## Search among crystals that contain aluminium for a specified minimum direct gap

Target: a minimum direct gap of 1.232 eV, within 0.100 eV, among 11 crystals that contain aluminium. Each candidate is calculated in turn with r2SCAN+rVV10 in VASP. The crystal structures had been relaxed with PBEsol before these calculations. For guidance, the table gives the already known mean atomic mass of every candidate.

```
candidate   structure  mean atomic mass (u)
AlGa2AsP2        P3m1                    51
AlIn2As3         P3m1                    80
AlGa2P3          P3m1                    43
Al3SbAsP         P3m1                    51
AlIn3N4            Cm                    53
GaAlP2          I-42d                    40
ScAl3N4            Cm                    23
YAl2GaN4           Cm                    34
AlGaIn2S6          R3                    52
Al2Ga2InP5      I-4m2                    46
Al4Sb3P           R3m                    63
```

As earlier results for crystals that contain aluminium show, a higher mean atomic mass usually means a smaller minimum direct gap. Candidates are chosen with this in mind.

AlGa2AsP2 was calculated first and gives 1.944 eV. Next, Al4Sb3P, picked for its higher mean atomic mass of 63 u because the last value was too high. It returns 0.627 eV. Linear estimate from the last two results: a mean atomic mass of about 57 u. The closest candidate left is AlIn3N4, at 53 u, which yields 0.748 eV. Since the result falls short, AlGaIn2S6 is chosen for its lower mean atomic mass of 52 u. Result: 1.799 eV. After four runs, the search ends without a candidate. The guiding rule and the data collected place the required mean atomic mass between 52 u and 53 u, and no remaining untried candidate lies there. Closest result: AlIn3N4, with 0.748 eV.